Which of 13 crystals that contain ruthenium has a net spin moment per atom of 1.045 μB, to within 0.030 μB? Each candidate is calculated in turn with PBE in GPAW.

The density of states near the Fermi level of each candidate, known from earlier calculations, is listed below.

```
candidate           DOS within 0.2 eV of the Fermi level (states/eV per atom)
RuSnPb2O6 (I4/m)                                                          0.5
Ba2TaRuO6 (Fm-3m)                                                         0.4
YRu3SiSn (P-6m2)                                                          0.9
BaSrRu2O6 (P4/mmm)                                                        0.5
CoNi2Ru (Cc)                                                              1.4
Ru2Si (P6_3/mmc)                                                          1.3
Co2RhRu (P4/mmm)                                                          1.3
Ru6GePb (P-6m2)                                                           1.4
BaSrHfRuO6 (F-43m)                                                        0.3
TiTaCoRu (P4mm)                                                           0.7
Co3Ru (C2/m)                                                              1.7
Ti3Al3Ru2 (Pmm2)                                                          0.8
Ba2VRuO6 (P4/mmm)                                                         0.3
```

Among crystals that contain ruthenium, a higher density of states near the Fermi level has mostly gone with a larger net spin moment per atom in earlier results. The search uses this to pick the next candidate.

1. The first candidate is Ba2VRuO6, with a net spin moment per atom of 0.147 μB.
2. Too low, so Co3Ru is chosen next for its higher density of states near the Fermi level of 1.7 states/eV per atom. Its result is 1.047 μB.

This is the crystal that matches 1.045 μB, so the search finishes here.